Selecting from crystals that contain hafnium by effective electron mass

Task: among 9 crystals that contain hafnium, find one whose effective electron mass is 0.557 mₑ, within 0.020 mₑ. The effective electron mass comes from LDA calculations in Quantum ESPRESSO, done one at a time. Before these calculations, the structures had been relaxed with PBE+D3(BJ). Earlier calculations give the band gap for each candidate, as listed below.

```json
[
  {"candidate": "ZrHfTi2O8 (Pmm2)", "band gap (eV)": 2.199},
  {"candidate": "HfIN (R-3m)", "band gap (eV)": 0.847},
  {"candidate": "HfNCl (R-3m)", "band gap (eV)": 2.108},
  {"candidate": "HfSnO4 (P-3m1)", "band gap (eV)": 2.171},
  {"candidate": "HfCdCl6 (R3)", "band gap (eV)": 3.458},
  {"candidate": "HfPtS4 (P2/m)", "band gap (eV)": 0.567},
  {"candidate": "HfTi3N4Cl4 (Cmm2)", "band gap (eV)": 0.741},
  {"candidate": "HfBrN (R-3m)", "band gap (eV)": 1.760},
  {"candidate": "ZrHfS4 (P-3m1)", "band gap (eV)": 0.609}
]
```

Previous results for crystals that contain hafnium suggest a link: a larger band gap mostly comes with a larger effective electron mass. The choice of candidates follows this.

First comes HfPtS4, with an effective electron mass of 0.425 mₑ. Too low. The search moves to a larger band gap and takes HfIN (0.847 eV). Its result is 1.033 mₑ. The last two results, on a straight line, point to a band gap of about 0.628 eV. Among those left, ZrHfS4 is closest with 0.609 eV. Its result is 0.546 mₑ. That matches the target of 0.557 mₑ, so this is the crystal sought. The search stops here.